Task: find which of 11 crystals that contain zirconium had a mean nearest-neighbour distance of 2.0486 Å, within 0.0200 Å. The mean nearest-neighbour distance was calculated with LDA in SIESTA 5.4.2, one candidate at a time.

Candidates, with their mean atomic mass already known:

```
candidate      structure  mean atomic mass (u)
Zr3Sn              Pm-3n                  98.1
ZrTaNbN3            C2/c                  67.9
ZrTaAlC           P6_3mc                  77.8
ZrTaAlC            P-6m2                  77.8
ZrHfSe4           P4/nbm                  97.6
ZrGeSnC             P3m1                  73.6
Zr2SnPbO6         P4/mmm                  60.4
ZrHf2Ti3Al2Ni         Pm                  78.3
ZrHfO4              P2_1                  55.6
Ba2ZrHfO6         P4/mmm                  64.0
ZrHfO4            I4_1/a                  55.6
```

The next candidate was chosen using earlier results for crystals that contain zirconium, in which a higher mean atomic mass mostly came with a larger mean nearest-neighbour distance.

A first calculation on ZrTaNbN3 gave a mean nearest-neighbour distance of 2.1650 Å. Too high, so a crystal with a lower mean atomic mass was taken next: Ba2ZrHfO6 (mean atomic mass 64.0 u). It gave 2.2335 Å. Against the rule of thumb, the value for Ba2ZrHfO6 moved further from the target. So the mean atomic mass was not the only factor, and the search continued. Result too high. Moved to a lower mean atomic mass with ZrHfO4 (P2_1) (55.6 u): 2.0624 Å. ZrHfO4 (P2_1) met the target with 2.0624 Å, after three runs.